Finding the pressure at which ScTaO4 (Cmc2_1) reaches a target volume per atom

For ScTaO4 (Cmc2_1), the aim is to find the pressure at which the volume per atom comes to 12.54 Å³, within 0.08 Å³, using SevenNet-l3i5 calculations in SevenNet 0.13.0. Within this work, runs are possible at 0, 5, 10 and 15 GPa and at no other settings.

A first run is made at 10 GPa and gives 12.01 Å³. It is known that pressure lowers the volume per atom. With the present value too low, the next run therefore uses 5 GPa, which yields 12.54 Å³. Here the tolerance is met, and the search stops after two runs in total.